Which of 12 crystals of space group P6_3/mcm has a volume per atom of 15.4 Å³, within 0.9 Å³? The volume per atom is calculated with PET-OMat-S in UPET, one candidate at a time. Each candidate's mean atomic mass is known from the start and appears in the following table.

```
candidate  mean atomic mass (u)
Ta5P6                     99.14
Mn5Ge3                    61.57
Zr3C2N                    51.95
Fe5Si3                    45.44
Mn5Ga3                    60.48
Hf3Ga3Mo2                117.07
Zr5Sn3                   101.53
Ti2V3Ge3                  58.31
Zr5CuSn3                  97.31
Ba3C                     106.00
Mo5Si3                    70.50
La5Sn3                   131.33
```

To choose among the candidates, we use what earlier results for crystals of space group P6_3/mcm show: a higher mean atomic mass mostly comes with a larger volume per atom. For Hf3Ga3Mo2, the first candidate, the calculated volume per atom is 17.7 Å³. The value is too high. A lower mean atomic mass should help, so Ba3C (106.00 u) is next. Its result is 47.6 Å³. The rule of thumb fails for Ba3C, whose result lies further from the target. Something besides the mean atomic mass plays a part, and the search continues. Since the result lies above the target, we turn to a crystal with a lower mean atomic mass. This is Fe5Si3, at 45.44 u, and it gives 11.3 Å³. A linear estimate through the last two results gives a mean atomic mass of about 52.28 u. Next is Zr3C2N, with 51.95 u, the closest among the remaining candidates. The result is 12.7 Å³. Joining the last two results by a straight line, the target falls at a mean atomic mass of roughly 64.51 u. Among those left, Mn5Ge3 with 61.57 u is nearest, and its result is 13.7 Å³. The last two points, on a straight line, reach the target at a mean atomic mass near 77.92 u. The nearest candidate still untried is Mo5Si3 (70.50 u), which gives 14.6 Å³. With this result the search is complete, and this is the crystal that was looked for.